Runs with Stillinger-Weber in LAMMPS 22 Jul 2025 are used to find the share of Se replaced by S that brings the volume per atom of Zn2Hg4Te3Se3 (Pm) to 28.91 Å³, within 0.09 Å³. The choice is limited to 0, 33.3, 66.7 and 100 %, since runs are possible only there.

The first result, at 100 %, is 27.12 Å³.

Too low at the end of the range: the first run leaves only one side to search. Running 33.3 % next gives 28.27 Å³.

Right direction, not far enough: the next run, at 0 %, gives 28.88 Å³.

The result is within the tolerance, and no further run is needed.